I wanted to find the biaxial strain in the (0001) plane at which Rb4TiPtBr12 (P-3m1) had a strain normal to the plane of 0.51 %, to within 0.04 %, and ran PBEsol calculations in VASP to find it. I was limited to runs at -1.6, -0.8, +0.8 and +1.6 %, so no intermediate settings were tried.

My first run was at +0.8 %. It gave −0.20 %. With the result too low, I used the fact that a crystal that is stretched in a plane usually gets thinner across it to pick the side of the next step. −1.6 % gave 0.52 %. That matched the target of 0.51 % within the tolerance, so I stopped.